Target volume per atom of MoN2 (P-6m2) and the biaxial strain in the (0001) plane that yields it

We search for the biaxial strain in the (0001) plane at which the volume per atom of MoN2 (P-6m2) reaches 9.260 Å³ within 0.020 Å³, using LDA calculations in VASP. The available settings are limited to 0, +0.75, +1.5 and +2.25 %.

Our starting point is 0 %, with a result of 9.162 Å³.

The current value is too low. Since stretching a crystal usually gives it more volume, the next run uses +0.75 % and gives 9.271 Å³. This lies within the tolerance of the target, and the search ends here.